At what biaxial strain in the (001) plane is the density of Al3Cu3Ru4 (C2/m) equal to 8.748 g/cm³, within 0.020 g/cm³? PET-OMAD-S calculations in UPET give the answer. The search is limited to -1.5, 0, +1.5 and +3 %, as runs at other settings are not possible.

At 0 % the result is 8.783 g/cm³. So far the result is too high. Because stretching a crystal usually lowers its density, the search moves to +1.5 %, which gives 8.706 g/cm³. No setting meets the target. 0 % and +1.5 % are neighbours, and the target lies between their results, but neither is within the tolerance. The closest is 0 %, with 8.783 g/cm³. A straight line between the two results reaches 8.748 g/cm³ at about +0.7 %.